## CoNi3 (Cmmm): biaxial strain in the (001) plane needed for a chosen strain normal to the plane

For CoNi3 (Cmmm), the biaxial strain in the (001) plane is varied until the strain normal to the plane is -1.17 % within 0.10 %. Each run is a PBEsol calculation in Quantum ESPRESSO 7.5. Runs are possible only at -2, -1, +1 and +2 %.

A first calculation at -1 % yields 0.72 %.

Current result too high, and a crystal that is stretched in a plane usually gets thinner across it, so the search moves to +2 %. Result: -1.16 %.

Target reached within the tolerance after two runs, so no further runs are needed.